We want the biaxial strain in the (001) plane at which AlH3O3 (P2_12_12_1) has a minimum direct gap of 6.63 eV. A tolerance of 0.03 eV is allowed. The runs use SCAN in VASP 6.6.1. Geometry: relaxed with PBE before the calculations shown here. Only -2, -1, 0, +1 and +2 % can be used as settings.

Starting at 0 % gives 6.41 eV. This is too low. One run does not show which way to go. So a second run is made at -1 %. It gives 6.53 eV. The last two runs define a straight line. It meets the target at roughly -1.8 %. At -2 %, the nearest setting, we get 6.65 eV. Close enough. The search stops after three runs.

All runs so far are collected in the table below, in order.

| strain (%) | minimum direct gap (eV) |
|---|---|
| 0 | 6.41 |
| -1 | 6.53 |
| -2 | 6.65 |